**Tuning the lattice parameter c of GeSnTe2 (Pmn2_1) by varying the pressure**

This section finds the pressure that gives GeSnTe2 (Pmn2_1) a lattice parameter c of 4.6797 Å, within 0.0100 Å. All runs used rev-vdW-DF2 as implemented in CP2K. Only 0, 1, 2, 3 and 4 GPa are available as settings for the runs.

At 0 GPa, the result is 4.7512 Å. It is known that pressure usually shortens the lattice parameters. The result so far was too high, so the next setting was 2 GPa. This gave 4.6162 Å. From a straight line through the last two results, the target lies at about 1.1 GPa. At 1 GPa, the closest setting, the value is 4.6802 Å. The target was 4.6797 Å, and this result is within the tolerance. The search ended after three runs.

The table summarizes the runs described above in chronological order.

<table>
<tr><th>pressure (GPa)</th><th>c (Å)</th></tr>
<tr><td>0</td><td>4.7512</td></tr>
<tr><td>2</td><td>4.6162</td></tr>
<tr><td>1</td><td>4.6802</td></tr>
</table>